The question was at which biaxial strain in the (0001) plane the density of Ta2Zn4O9 (P-3c1) came to 8.145 g/cm³, within 0.007 g/cm³. This was answered by LDA calculations in VASP 6.6.1. Settings available for the runs: -1.5, -1, -0.5 and 0 %. Nothing in between could be run.

Started at 0 %. Result: 8.011 g/cm³. So far the result was too low. It is known that stretching a crystal usually lowers its density. On that basis -0.5 % was chosen next. It gave 8.055 g/cm³. A straight line through the last two runs reached the target at about -1.52 %. The nearest available setting was -1.5 %, which gave 8.142 g/cm³. The search ended here, since the result was inside the tolerance. Total: three runs.